Using PBEsol in GPAW 26.7.0, I calculated the density for one candidate at a time, to find which of 14 crystals that contain silicon reaches 7.8 g/cm³ within 0.3 g/cm³. The table below lists the mean atomic mass of each candidate, which was known beforehand:

| candidate | mean atomic mass (u) |
|---|---|
| LiNi2Si (Heusler) | 38.10 |
| BaAlSiH (P3m1) | 48.35 |
| Si3GeC4 (Cm) | 25.62 |
| Si2GeSnO8 (Pm) | 31.29 |
| BaTiSi3O9 (P-6c2) | 29.53 |
| Lu2Si2O7 (Fd-3m) | 47.10 |
| HfW3Si6Ge2 (Cm) | 86.98 |
| Pd8SiGe3 (P-6m2) | 91.44 |
| CoPtSiGe (Pm) | 88.68 |
| Ti3Pt3Si2Ge (P-62m) | 95.29 |
| FeSiAs (half-Heusler) | 52.95 |
| SiGe5P8 (Pm) | 45.64 |
| VSiGe (I4mm) | 50.55 |
| ScHfSi (P6_3/mmc) | 83.84 |

Earlier results for crystals that contain silicon show that those with a higher mean atomic mass mostly have a higher density. I used this to guide the choice of candidates.

The search began with SiGe5P8, which gave 3.4 g/cm³.

Since this falls short of the target, I turned to a crystal with a higher mean atomic mass, namely HfW3Si6Ge2 (86.98 u), and obtained 10.1 g/cm³.

As the value was too high, I moved to FeSiAs, whose mean atomic mass of 52.95 u is lower. It gave 6.3 g/cm³.

The result being too low, the next candidate was ScHfSi, which has a higher mean atomic mass (83.84 u). It gave 7.7 g/cm³.

This is the crystal I was looking for, so the search ends here.